Searching crystals of two elements for a target elastic constant C12

Goal: find, among 13 crystals of two elements, a crystal whose elastic constant C12 is 109.88 GPa within 4.00 GPa. Calculations use PBE+D3 in VASP, one candidate at a time.

The table below collects the mean nearest-neighbour distance of each candidate, known from previous calculations.

```json
[
  {"candidate": "AlAs (zinc blende)", "mean nearest-neighbour distance (Å)": 2.47},
  {"candidate": "MgTe (rock salt)", "mean nearest-neighbour distance (Å)": 2.96},
  {"candidate": "ZnTe (wurtzite)", "mean nearest-neighbour distance (Å)": 2.64},
  {"candidate": "CdSe (wurtzite)", "mean nearest-neighbour distance (Å)": 2.65},
  {"candidate": "InSb (zinc blende)", "mean nearest-neighbour distance (Å)": 2.85},
  {"candidate": "InAs (zinc blende)", "mean nearest-neighbour distance (Å)": 2.66},
  {"candidate": "InSe (P6_3/mmc)", "mean nearest-neighbour distance (Å)": 2.67},
  {"candidate": "SiC (zinc blende)", "mean nearest-neighbour distance (Å)": 1.89},
  {"candidate": "BN (zinc blende)", "mean nearest-neighbour distance (Å)": 1.57},
  {"candidate": "CdTe (wurtzite)", "mean nearest-neighbour distance (Å)": 2.83},
  {"candidate": "ZnSe (zinc blende)", "mean nearest-neighbour distance (Å)": 2.45},
  {"candidate": "AlSb (zinc blende)", "mean nearest-neighbour distance (Å)": 2.68},
  {"candidate": "SnC (zinc blende)", "mean nearest-neighbour distance (Å)": 2.20}
]
```

Earlier results for crystals of two elements show that those with a larger mean nearest-neighbour distance mostly have a lower elastic constant C12. This guides the choice among the candidates.

Starting with InSe, the result is 20.70 GPa. Below target, so the next pick is SiC (zinc blende), whose mean nearest-neighbour distance, 1.89 Å, is smaller. Result: 130.65 GPa. The linear estimate from the last two results is a mean nearest-neighbour distance of about 2.04 Å. Of the crystals left, SnC, at 2.20 Å, is nearest, and it gives 92.67 GPa. The search ends here with no match after three runs. Going by the results so far and the rule that guided the search, the wanted crystal should have a mean nearest-neighbour distance between 1.89 Å and 2.20 Å, but none of the untried candidates falls in that range. The closest result was for SnC, at 92.67 GPa.